At what strain along [0001] under uniaxial stress does the minimum direct gap of ScAl2GaO6 (R3) come to 4.685 eV, within 0.006 eV? I answered this with PBEsol calculations in VASP. It should be said that runs could only be carried out at 0, +0.5, +1 and +1.5 %, and no intermediate settings were considered.

The search began with a run at +1.5 %, giving 4.712 eV. The first run used the setting at one end of the available range, and the value it gave was too high. This meant that only the settings on one side of it were left to try, so the next run used +1 %, which gave 4.684 eV. As this falls within the tolerance, no further runs were needed.